The aim is to find which of 12 crystals of space group Amm2 has a band gap of 2.1 eV to within 0.1 eV. Candidates are taken one at a time and calculated with PBEsol in CP2K. We took the structures as relaxed with r2SCAN and did not relax them again. The table below lists the mean atomic mass of each candidate, which is already known.

| candidate | mean atomic mass (u) |
|---|---|
| LiHf2FeO6 | 51.6 |
| Ta2NbCN2 | 82.5 |
| Pd5PtSi3 | 90.2 |
| Ti2SnPbO6 | 51.8 |
| Mo2Si3Ge | 58.1 |
| Ba2HfTiO6 | 59.7 |
| BaTiO3 | 46.6 |
| NaLiMg2F6 | 19.3 |
| Sr2NbBiO6 | 57.3 |
| PbZrO3 | 69.3 |
| Ag7Au2Sn3 | 125.4 |
| TaReW | 183.7 |

In crystals of space group Amm2, as earlier results show, the band gap mostly decreases as the mean atomic mass becomes higher. This served as our guide in the search.

The first candidate is Ti2SnPbO6, and its band gap comes out as 1.5 eV. Since the value is too low, the next choice is BaTiO3, with a lower mean atomic mass of 46.6 u. Its result is 2.1 eV. This crystal is the one the search was after. Finding it took two runs in total.